Out of 14 crystals that contain oxygen, one is sought whose refractive index equals 2.14 within 0.03. The refractive index is computed candidate by candidate with r2SCAN in the unnamed plane-wave code. The table below lists the minimum direct gap for each candidate. These values come from earlier calculations.

```json
[
  {"candidate": "SiO2 (I-42d)", "minimum direct gap (eV)": 6.6},
  {"candidate": "ScGaO3 (Cm)", "minimum direct gap (eV)": 3.5},
  {"candidate": "ScAgO2 (P6_3/mmc)", "minimum direct gap (eV)": 3.1},
  {"candidate": "ZnSiO3 (R-3)", "minimum direct gap (eV)": 4.9},
  {"candidate": "YAgO2 (R-3m)", "minimum direct gap (eV)": 3.5},
  {"candidate": "Cs3NbO8 (I-42m)", "minimum direct gap (eV)": 3.5},
  {"candidate": "TaNbAg2O6 (R-3)", "minimum direct gap (eV)": 2.0},
  {"candidate": "Na2H6SeSO10 (P1)", "minimum direct gap (eV)": 4.8},
  {"candidate": "Na2CO3 (C2/m)", "minimum direct gap (eV)": 4.9},
  {"candidate": "SrCu2O2 (I4_1/amd)", "minimum direct gap (eV)": 2.1},
  {"candidate": "LiTa2AgO6 (R3)", "minimum direct gap (eV)": 2.8},
  {"candidate": "AlHO2 (Pmn2_1)", "minimum direct gap (eV)": 6.9},
  {"candidate": "YVO4 (I4_1/a)", "minimum direct gap (eV)": 3.2},
  {"candidate": "YV2GaO8 (I-4)", "minimum direct gap (eV)": 2.3}
]
```

Earlier work on crystals that contain oxygen links the minimum direct gap to the refractive index inversely. Where the minimum direct gap is larger, the refractive index mostly falls. This guides the selection. First, SiO2 is examined. Its refractive index is 1.47. Too low a value calls for a smaller minimum direct gap. The candidate ScGaO3, with 3.5 eV, is calculated next and gives 2.03. Fitting a straight line through the last two results points to a minimum direct gap of about 2.9 eV. LiTa2AgO6 is the closest candidate left, at 2.8 eV, and gives 2.27. The last two results define a straight line that meets the target at a minimum direct gap near 3.2 eV. The candidate YVO4, with 3.2 eV, comes closest. The calculation gives 2.14. This is the crystal that was looked for. No further candidate needs to be examined.